Among 9 crystals that contain silicon, which one has a shear modulus of 59 GPa to within 3 GPa? I find out by calculating candidates one by one with PBEsol, in GPAW. I list the volume per atom of each candidate as found in earlier calculations.

| candidate | volume per atom (Å³) |
|---|---|
| TiNiSi (half-Heusler) | 14.0 |
| MoSi2 (P6_222) | 13.3 |
| CaMgSi (P4/nmm) | 22.8 |
| MgSiAs2 (I-42d) | 23.4 |
| Pd2SiGe (P4/mmm) | 14.8 |
| Mg2SiPbP4 (I-4) | 23.4 |
| Ga2CdSiAs4 (I-42m) | 23.4 |
| Si7Ge (I-42m) | 20.4 |
| SiGe2Pb (P-4m2) | 25.9 |

The choice is guided by a trend seen earlier for crystals that contain silicon. Where the volume per atom is larger, the shear modulus is mostly lower.

For Ga2CdSiAs4, the first candidate, the result is 37 GPa. The value falls short of the target. Next comes CaMgSi, with a smaller volume per atom of 22.8 Å³, and it gives 37 GPa. The result stays under the target, so the next candidate should have a smaller volume per atom. For Si7Ge, with 20.4 Å³, I get 60 GPa. With 60 GPa, Si7Ge meets the target of 59 GPa. The search took three runs.